The question here is at which pressure the lattice parameter c of Au4NCl (I-4m2) reaches 4.282 Å, within 0.010 Å. We answer it with PBEsol calculations in VASP. The list of possible settings is short: 0, 4, 8 and 16 GPa. Nothing outside that list can be run.

Starting at 8 GPa, we get 4.251 Å. The result is too low. It helps to recall that pressure usually shortens the lattice parameters. Following that, we try 4 GPa, which gives 4.310 Å. So the search ends without a setting that works. The results for 4 GPa and 8 GPa sit on either side of 4.282 Å, and each is outside the tolerance. Of the two, 4 GPa comes closest, with 4.310 Å. Drawing a straight line between them, we would reach the target at roughly 5.9 GPa.